Finding the biaxial strain in the (0001) plane at which Zn3CdO4 (R3m) has a desired mean nearest-neighbour distance

This study addressed the biaxial strain in the (0001) plane required for a mean nearest-neighbour distance of 1.9925 Å in Zn3CdO4 (R3m), within 0.0007 Å. The mean nearest-neighbour distance was calculated with PBEsol using VASP. Only the settings -1.5, -0.75, 0, +0.75 and +1.5 % were available for the calculations.

The search began at 0 %, which gave 1.9857 Å. The value obtained so far was too low. Since stretching a crystal usually moves its atoms apart, the search moved to +0.75 %, which gave 1.9892 Å. A straight line through the last two runs reached the target at about +1.46 %. The nearest available setting, +1.5 %, gave 1.9925 Å. This value fell within the tolerance, so the search was concluded after three runs.